HfTi2SiO8 (Pm): matching a target density by adjusting the strain along [010] under uniaxial stress

Using MACE with MACE-MPA-0+D3(BJ), we search for the strain along [010] under uniaxial stress at which HfTi2SiO8 (Pm) has a density of 5.720 g/cm³, to within 0.005 g/cm³. Runs can be done at -1.5, 0, +1.5 and +3 %, but not at any setting in between or beyond.

The search begins at -1.5 %, with a result of 5.821 g/cm³. The current result is too high. Given that stretching a crystal usually lowers its density, the setting 0 % is the sensible next step, and it yields 5.787 g/cm³. From a straight line through the two latest results, the target should be reached at about +3.0 %. Running at +3 %, the nearest option, gives 5.722 g/cm³. This run at +3 %, with 5.722 g/cm³, is close enough to 5.720 g/cm³, and the search ends here after three runs.